We looked for the thickness of a film with (001) faces that brings the band gap of LiGaO2 (I4_1/amd) to 0.852 eV, with a tolerance of 0.030 eV, using LDA in VASP 6.6.1. For the crystal structures we relied on a previous relaxation done with PBEsol. Our choice was restricted to the settings we could actually run, which were 4.3, 6.4, 8.5 and 10.7 Å.

The first run, at 8.5 Å, gives 1.425 eV.

The result is too high. With only one point the direction is unclear, so we checked 4.3 Å as well: 0.843 eV. That does it. 4.3 Å gives 0.843 eV, and we reached the target of 0.852 eV in two runs.